This search covers 13 crystals of three elements. The target is an effective hole mass of 0.43 mₑ, within 0.07 mₑ. rVV10 calculations in VASP are run for one candidate at a time.

The candidates and their minimum direct gaps, known from earlier calculations, are shown in the table below.

```
candidate  structure  minimum direct gap (eV)
BiTeS2            C2                     0.54
Pb3I5Br         P3m1                     1.95
Ge2SeS        Pmc2_1                     1.25
KYS2            R-3m                     2.92
CrMoO6        P2_1/m                     1.63
H16C11S2         P-1                     1.74
YSiTe3         P-31m                     0.94
PtSn3S8        P-3m1                     1.25
In2ICl          Amm2                     1.22
LiAsO3           R3m                     0.76
H27SeC17         P-1                     2.43
PbSeO3        P2_1/m                     2.72
CdSnO2        P4/nmm                     1.37
```

The choice of candidates follows a trend seen in earlier results for crystals of three elements. In these, a larger minimum direct gap usually comes with a larger effective hole mass.

The search begins with PbSeO3, which gives an effective hole mass of 2.12 mₑ. The result exceeds the target. So we choose PtSn3S8, whose minimum direct gap is smaller at 1.25 eV. Its result is 2.06 mₑ. This is too high. A crystal with a smaller minimum direct gap is next: BiTeS2, with 0.54 eV. It gives 0.49 mₑ. This matches the target of 0.43 mₑ within the tolerance. It is the crystal that was sought.